**Adjusting pressure to reach a target lattice parameter c in Y2GaInSe6 (P-6m2)**

The question is: what pressure brings the lattice parameter c of Y2GaInSe6 (P-6m2) to 15.7547 Å, to within 0.0300 Å? The calculations use PET-OMat-S in UPET 0.3.1. Only the following settings can be used in a run: 0, 2, 4 and 6 GPa.

Run 1 is at 4 GPa and gives 15.9335 Å.

The next run uses 6 GPa and gives 15.7736 Å. This choice follows from two facts: the value so far is too high, and pressure usually shortens the lattice parameters. The result meets the target of 15.7547 Å within the tolerance. The search stops here.